The task is to find the pressure at which Os (hcp) has a volume per atom of 13.97 Å³, within 0.01 Å³. Each trial is an r2SCAN calculation in VASP 6.6.1. Runs are available at 0, 2.5, 5 and 7.5 GPa only, so the answer must be sought among these settings.

The first run, at 0 GPa, gives 14.05 Å³. It is known that pressure lowers the volume per atom. With the present result too high, that points us towards 2.5 GPa, and the calculation there gives 13.97 Å³. That result is close enough to the target of 13.97 Å³, and the search ends after two runs.